At which biaxial strain in the (0001) plane does the band gap of Si3N4 (P31c) come to 4.701 eV, within 0.020 eV? The question was answered with PBEsol calculations carried out in VASP 6.6.1. Runs are available at -2.4, -1.6, -0.8 and 0 % and at no other settings, which means the setting in question can only be one of these.

The initial run is made at 0 % and gives 4.541 eV. The first run sat at one end of the available settings, and its value came out too low. That left settings on one side only, so the search moved to -1.6 %, which gave 4.833 eV. A straight line through the last two runs reaches the target at about -0.88 %, so the nearest available setting, -0.8 %, is taken next and gives 4.690 eV. Since the value is within the tolerance, the search ends at this run, having used three runs in total.